# Setting the minimum direct gap of NaBiS2 (R-3m) through adjustment of the biaxial strain in the (0001) plane

Using FLEUR MaX-R8.1 with PBEsol, a series of runs is made to locate the biaxial strain in the (0001) plane at which the minimum direct gap of NaBiS2 (R-3m) matches 1.537 eV to within 0.006 eV. Structural relaxation was carried out separately, with PBE, before the present calculations were run. The set of permitted settings is limited to -1.5, -1, -0.5 and 0 %, and any run must use one of these.

A first calculation at -1.5 % returns 1.620 eV. The first run was made at one end of the range of settings, and its value came out too high. Only settings on one side of it therefore remain, so -0.5 % was run next, giving 1.557 eV. A straight line through the last two runs reaches the target at about -0.18 %. The nearest available setting is 0 %, which gives 1.526 eV. Between the adjacent settings -0.5 % and 0 % the result crosses 1.537 eV, but neither result is within tolerance, so no available setting qualifies. The closest is 0 % (1.526 eV). Interpolating linearly between them gives an estimate of about -0.18 %.